A prescribed volume per atom for Ta2NbCo9 (P-3m1) and the biaxial strain in the (10-10) plane required to reach it

The following question is considered: at which biaxial strain in the (10-10) plane is a volume per atom of 11.85 Å³ obtained for Ta2NbCo9 (P-3m1), within 0.03 Å³? It is answered by calculations with PET-MAD-S 1.6 in UPET 0.3.1. The settings open to calculation are restricted to -1, 0, +1 and +2 %.

A first calculation is made at 0 %, giving 11.68 Å³.

Because the current result is too low and stretching a crystal usually gives it more volume, the search proceeds to +1 %. The value found there is 11.85 Å³.

The deviation from the target of 11.85 Å³ is within the tolerance, so the search stops here, after two runs in all.